Finding the share of Zr replaced by Sn that gives ZrO2 (P4_2/nmc) a chosen density

For ZrO2 (P4_2/nmc), the task is to find the share of Zr replaced by Sn at which the density equals 6.306 g/cm³ to within 0.060 g/cm³. The runs below are LDA calculations done in CP2K. Keep in mind that the settings are fixed in advance. Only 0, 25, 50, 75 and 100 % can be used.

At 75 %, the first run gives a value of 7.157 g/cm³. The result lies too high. One point alone does not show the trend, so we add a run at 50 %, which yields 6.846 g/cm³. The last two runs define a straight line, which crosses the target at about 7 %. At 0 %, the nearest available setting, the result is 6.334 g/cm³. Since this is close enough to 6.306 g/cm³, the search is complete.